At what biaxial strain in its plane does the mean nearest-neighbour distance of GeBiSbS4 (single layer) reach 2.7039 Å, within 0.0010 Å? Calculations with PBEsol in VASP answer this. The choice of setting is limited to 0, +0.5, +1 and +2 %.

At +0.5 %, the result is 2.6892 Å.

The value so far is too low. Since stretching a crystal usually moves its atoms apart, the next setting is +1 %. It gives 2.6940 Å.

A straight line through the last two runs reaches the target near +2.03 %. The nearest available setting is +2 %, which gives 2.7036 Å.

This is within the tolerance. The search ends.

The table lists all runs in the order they were made.

| strain (%) | mean nearest-neighbour distance (Å) |
|---|---|
| 0.5 | 2.6892 |
| 1 | 2.6940 |
| 2 | 2.7036 |